At which biaxial strain in the (001) plane does HfTiO4 (I4_1md) have an effective hole mass of 3.465 mₑ, within 0.060 mₑ? The calculations below, done with PBEsol in GPAW, answer this. The available settings for runs are 0, +0.75, +1.5 and +2.25 %, and no others.

At +1.5 %, the first run gives 2.829 mₑ. That is too low, and one run does not show which way to go, so the second run is at +2.25 %. It gives 3.487 mₑ. That is close enough to 3.465 mₑ, so no further runs are needed.